The task is to find the biaxial strain in the (001) plane that gives GeO2 (Pbcn) a volume per atom of 9.27 Å³. The result may differ from the target by 0.02 Å³. Each run uses rigid-ion Morse in LAMMPS. The available settings are limited to -1.5, -0.75, 0, +0.75 and +1.5 %.

The first setting tried is +1.5 %. The calculation gives 9.53 Å³. The last value was too high. It is known that stretching a crystal usually gives it more volume. We therefore try +0.75 %. With this setting the result is 9.44 Å³. Drawing a straight line through the last two results gives about −0.67 % for the target. The nearest setting available is −0.75 %. It yields 9.26 Å³. This is within the tolerance of the target. The search stops here.